For InP (zinc blende), the aim is a band gap of 1.707 eV within 0.040 eV. The thickness of a film with (110) faces is varied, and each setting is calculated with LDA in GPAW. These calculations start from structures that had previously been relaxed with PBEsol. We were able to run the calculations at 4.2, 8.3, 12.5 and 16.6 Å, and at no other settings.

The first run, at 8.3 Å, gives 1.278 eV. This is too low, and a single run does not show which way to go. A second run at 4.2 Å gives 1.716 eV. The result is close enough to the target of 1.707 eV, and the search stops after two runs.